Using the unnamed code and PBEsol, the minimum direct gap of 11 crystals that contain gallium is calculated candidate by candidate until one reaches 1.25 eV within 0.10 eV.

Earlier calculations give the following values of formation energy for the candidates.

```
candidate	structure	formation energy (eV/atom)
AlGaCdSe4	I-4	-0.68
Ga2InN3	C222	-0.34
GaIn4P5	R3m	-0.23
LiMg2GaS4	I-42m	-1.23
GaIn3P4	R3m	-0.23
Al4GaSbAs4	R3m	-0.35
Ga2O3	R-3c	-1.93
ScGa2BN4	Cm	-0.70
AlGaSbP	Pmm2	-0.24
Ga7As6P	R3m	-0.32
AlGaInAs3	C222_1	-0.30
```

Among crystals that contain gallium, earlier results show that the minimum direct gap is mostly smaller where the formation energy is higher. This rule guides the search.

For GaIn3P4, the first candidate, the result is 0.49 eV. As the value falls short of the target, the next candidate should have a lower formation energy. This is AlGaCdSe4, at -0.68 eV/atom, which gives 1.78 eV. The last two results, joined by a straight line, point to a formation energy of about -0.50 eV/atom. Nearest among those left is Al4GaSbAs4 (-0.35 eV/atom), which yields 0.63 eV. Taken together, the results so far and the rule that guided the search place the wanted crystal at a formation energy between -0.68 eV/atom and -0.35 eV/atom. None of the untried candidates falls in that interval, so the search ends here without a match. The closest result was that of AlGaCdSe4, at 1.78 eV.